Goal: find the thickness of a hydrogen-capped film with (0001) faces at which the ionisation energy of C (P6_3/mmc) reaches 3.878 eV, within 0.020 eV. Calculations with HSE06@PBE in GPAW are used to answer this. Relaxation of the structures was done separately, with r2SCAN, ahead of these runs. Available settings for the runs: 6.2, 8.3, 10.4 and 12.5 Å, and no others.

A first run is made at 10.4 Å and gives 3.775 eV. Below target so far. To find out which way to go, the next run is at 12.5 Å and gives 3.702 eV. The last step moved away from the target, so the search turns to 8.3 Å on the opposite side, with 3.892 eV. That is within tolerance, so the search stops here.